### The band gap of crystals that contain gallium and a search for a chosen value

I tried to identify which of 14 crystals that contain gallium has a band gap matching 1.36 eV within 0.20 eV. For this I ran LDA calculations in SIESTA, one candidate at a time. All structures were taken from an earlier relaxation with PBE.

The candidates and their known mean atomic mass are given in the following table.

```
candidate    structure  mean atomic mass (u)
Al3GaO6             R3                  24.7
GaAlAs2            R3m                  61.6
Li2AlGaO4         C2/m                  21.8
ScGaN2            R-3m                  35.7
ScTi4TaGa8        C2/m                  69.7
Al2Ga2Ni7        P-6m2                  54.9
Sc2GaInN4         Cmmm                  41.3
ScAlGa6O12          P1                  34.1
GaTlSe2           I222                 108.0
AlGaIn3P3N2         Cm                  56.2
AlGa3InAs5         R3m                  72.6
GaIn2Sb3         I-4m2                 110.8
Al2GaInAsP3       Pmm2                  50.8
Y2GaInO6         P-6m2                  45.8
```

Since earlier results for crystals that contain gallium show that a higher mean atomic mass mostly means a smaller band gap, I used the mean atomic mass to decide where to look next. My first calculation was for AlGa3InAs5, with a result of 0.00 eV. Because the result was too low, I looked for a lower mean atomic mass and chose Al2GaInAsP3 at 50.8 u. I got 1.33 eV. So this is the crystal I was searching for, and I stopped at this point.